Here the strain along [110] under uniaxial stress is varied until the calculated mean nearest-neighbour distance of MoO2 (P4_2/mnm) lies within 0.0006 Å of 2.0078 Å. All runs use MACE-MPA-0 in MACE. Runs are possible only at the following settings: -3, -2, -1 and 0 %.

A first calculation at 0 % yields 2.0162 Å. It is known that stretching a crystal usually moves its atoms apart. With the value so far too high, the workflow continues on the side this indicates and calculates -2 %, which yields 2.0092 Å. The direction of the last step was right but its size was too small, so -3 % is tried next and gives 2.0061 Å. The settings -3 % and -2 % are neighbours among those available, and the target of 2.0078 Å lies between their results, yet neither result falls within the tolerance. The closest is -2 %, with 2.0092 Å. A straight line between the two results reaches the target at about -2.5 %.

Taken together, the runs described in this section are summarised below in the order in which they were made.

```
strain (%)  mean nearest-neighbour distance (Å)
0                                        2.0162
-2                                       2.0092
-3                                       2.0061
```